# Selecting from crystals of space group P-3m1 that contain chlorine by volume per atom

Candidates from 11 crystals of space group P-3m1 that contain chlorine are calculated one by one with PBE in Quantum ESPRESSO 7.5 until one has a volume per atom of 29.055 Å³ within 0.300 Å³. The mean atomic mass of each candidate is already known:

```
candidate   mean atomic mass (u)
Cs2TiWCl6                   71.0
Cs2MnAuCl6                  73.0
K2NaCl3                     34.6
Ca2NCl                      32.4
NaAgCl2                     50.4
Rb2MnAuCl6                  63.6
Rb2ZrWCl6                   65.9
K2ZrWCl6                    56.6
Na3ICl2                     44.5
Cs2ZrWCl6                   75.4
Na2ZrWCl6                   53.4
```

Since earlier results for crystals of space group P-3m1 that contain chlorine show that a higher mean atomic mass mostly goes with a larger volume per atom, the choice follows this trend.

First, Cs2TiWCl6 is calculated, giving 28.222 Å³. The value falls short of the target, so Cs2ZrWCl6, with a higher mean atomic mass of 75.4 u, comes next and gives 29.346 Å³. This result is within tolerance of the target, so this is the crystal sought.